To find a formation energy of -0.32 eV/atom, within 0.06 eV/atom, among 12 crystals that contain gallium, we evaluate the candidates one at a time with PBEsol in VASP 6.6.1.

Earlier calculations supply the volume per atom for all candidates, and the table below lists them.

```
candidate            volume per atom (Å³)
Al3GaSb4 (Pm)                       29.13
Ga3Fe (P4_2/mnm)                    15.39
Na2Ga2Si3GeO12 (P1)                 10.79
GaCuSn2O6 (R3)                      11.37
MgScGaSnN4 (Pm)                     13.33
Sc3GaN4 (P-43m)                     13.52
GaIn4B3Sb8 (P3m1)                   26.94
GaCuRu (I4mm)                       12.92
Ga2Cu3Ag (P3m1)                     13.73
AlGaB2P4 (P-42m)                    15.58
Ga4SbAs2P (Pmm2)                    23.32
AlGaTlSb3 (Imm2)                    31.34
```

Among crystals that contain gallium, a larger volume per atom mostly goes with a higher formation energy, as earlier results show. The search uses this to pick candidates.

1. We begin with Al3GaSb4 and obtain -0.10 eV/atom.
2. Too high, so we pick a crystal with a smaller volume per atom. The choice is GaIn4B3Sb8, at 26.94 Å³, which gives 0.32 eV/atom.
3. The result for GaIn4B3Sb8 moves away from the target, against the rule of thumb, so the volume per atom is not all that matters. The search goes on. To bring the result down, the next candidate is Ga4SbAs2P, whose volume per atom of 23.32 Å³ is smaller. It gives -0.26 eV/atom.

The search therefore ends with this crystal, after three runs.